**Search over strain along [001] under uniaxial stress for a wanted maximum zone-centre phonon frequency without LO shift of NaGa4 (I4/mmm)**

The question addressed is which strain along [001] under uniaxial stress gives NaGa4 (I4/mmm) a maximum zone-centre phonon frequency without LO shift of 258.0 cm⁻¹ to within 0.5 cm⁻¹. The answer comes from a series of AM05 calculations in SIESTA 5.4.2. No runs can be made between the listed settings, which are -0.5, 0, +0.5 and +1 %.

The first run, at +1 %, gives 241.7 cm⁻¹. With the starting setting at the edge of what is available and its result below the target, the search can only proceed in one direction. It moves to 0 %, where the calculation returns 256.6 cm⁻¹. The direction of the last step was right but its size was too small, so -0.5 % is tried next and gives 259.2 cm⁻¹. Between -0.5 % and 0 %, two neighbouring settings, the result crosses the target of 258.0 cm⁻¹, although neither run lands within the tolerance. The workflow reports -0.5 % as the closest, with 259.2 cm⁻¹, and notes that interpolating linearly between the two results gives about -0.27 %.